**In2SbAs (P3m1): finding the biaxial strain in the (0001) plane that gives a chosen volume per atom**

For In2SbAs (P3m1) I wanted the biaxial strain in the (0001) plane at which the volume per atom reaches 33.055 Å³, within 0.080 Å³. I searched for it with PBE calculations in VASP 6.6.1. The settings are limited to 0, +1, +2 and +3 %, so any run has to use one of them.

The search began at +3 %, with a result of 34.536 Å³. The value so far is too high. Since stretching a crystal usually gives it more volume, I moved to +2 %, which gave 34.029 Å³.

The last two runs put the target at about +0.1 % on a straight line. At 0 %, the nearest available setting, I got 33.031 Å³. Since this lies within the tolerance, no further runs were needed. The search took three runs in total.